Calculations with PBE in FLEUR are used to find the biaxial strain in the (001) plane that brings the Fermi velocity of WSiGe (I4mm) to 4.70 ×10⁵ m/s, within 0.01 ×10⁵ m/s. Calculations are available only at the following settings: 0, +0.5, +1 and +1.5 %.

The first run, at 0 %, gives 4.73 ×10⁵ m/s. Because the first setting lay at the limit of the range and the value came out too high, only one side is left to search. The run at +1 % gives 4.66 ×10⁵ m/s. A straight line through the two latest runs gives about +0.43 %. Rounded to the nearest setting, +0.5 %, the run yields 4.70 ×10⁵ m/s. This is within the tolerance, which ends the search after three runs.

All runs, in the order performed, are collected in the table below.

```
strain (%)  mean Fermi velocity (×10⁵ m/s)
0                                     4.73
1                                     4.66
0.5                                   4.70
```